This section searches 12 crystals that contain gallium for a crystal with a formation energy of -1.040 eV/atom, to within 0.040 eV/atom. Each candidate in turn is calculated in VASP with r2SCAN.

As a starting point, the mean nearest-neighbour distance of each candidate is taken from earlier calculations and shown in the table.

| candidate | structure | mean nearest-neighbour distance (Å) |
|---|---|---|
| Ga4As3P | R3m | 2.4152 |
| AlGaInP3 | P3m1 | 2.3875 |
| AlGa4As5 | R3m | 2.4533 |
| Ga3Ag | Cmmm | 2.8323 |
| Al3GaPN3 | P1 | 1.9599 |
| Sc2GaInN4 | C2/m | 2.2060 |
| AlGaCu2Te4 | Pc | 2.5898 |
| AlGa3BiAs3 | Amm2 | 2.4914 |
| AlGaIn2BSb5 | C2 | 2.5362 |
| Ga4Sb2AsP | Pm | 2.4628 |
| Ga4InSb5 | R3m | 2.6696 |
| GaIn5N6 | P-6m2 | 2.1400 |

In the search that follows, one guide is the trend seen earlier for crystals that contain gallium: where the mean nearest-neighbour distance is larger, the formation energy is mostly higher as well.

We begin with GaIn5N6, which gives -0.029 eV/atom.

The result lies above the target. The next candidate therefore has a smaller mean nearest-neighbour distance, namely Al3GaPN3 at 1.9599 Å, and gives -1.021 eV/atom.

Since this falls within the tolerance, the search is complete and this crystal is the answer.